The lattice parameter a of NiSi (Pnma) should come to 5.071 Å, within 0.004 Å. The question is which pressure achieves this. Runs with PBEsol in Quantum ESPRESSO 7.5 are used to find out. The search is limited to 0, 2.5, 5 and 10 GPa. Runs cannot be made at any other setting.

The first run is at 10 GPa. It gives 5.026 Å.

The value so far is too low. It is known that pressure usually shortens the lattice parameters. The next setting is therefore 5 GPa. It gives 5.069 Å.

This is within the tolerance. The search ends.